Which of 8 crystals of space group P3m1 that contain arsenic reaches a minimum direct gap of 0.57 eV, within 0.09 eV? To answer this, the minimum direct gap is calculated with r2SCAN+rVV10 in the unnamed code, one candidate after another.

As a starting point, the table below collects the volume per atom of each candidate, as obtained in earlier calculations.

| candidate | volume per atom (Å³) |
|---|---|
| Ga2AsP | 21.259 |
| GaInAs2 | 25.290 |
| Al2In4As5P | 25.798 |
| GaB2SbAs2 | 17.968 |
| Cd2AsI | 33.024 |
| Al2AsP | 21.553 |
| In2AsP | 26.765 |
| Al3As2P | 21.937 |

The choice of candidates is guided by earlier results for crystals of space group P3m1 that contain arsenic, in which the minimum direct gap is mostly smaller where the volume per atom is larger. For the first candidate, Cd2AsI, the result is 0.15 eV. Because the value is below the target, In2AsP is tried next, since its volume per atom of 26.765 Å³ is smaller. It returns 0.49 eV. It follows that this is the crystal being looked for, found after two runs.